### Finding the biaxial strain in the (100) plane that gives AlGa5N6 (Cm) the wanted minimum direct gap

We want to find the biaxial strain in the (100) plane at which AlGa5N6 (Cm) has a minimum direct gap of 1.9 eV, within 0.1 eV. The runs are done with PBEsol+D3(BJ) in GPAW. We did not relax the structures again, since they had already been relaxed with PBE. Keep in mind that calculations are available only at 0, +1.5, +3 and +4.5 %, so the answer has to be one of these settings.

Starting at 0 %, we find 2.1 eV.

Result of the first run, at an extreme setting: too high. Settings on one side are therefore excluded, and +1.5 % is run next. It gives 1.9 eV.

This meets the target of 1.9 eV within the tolerance, so no further runs are needed.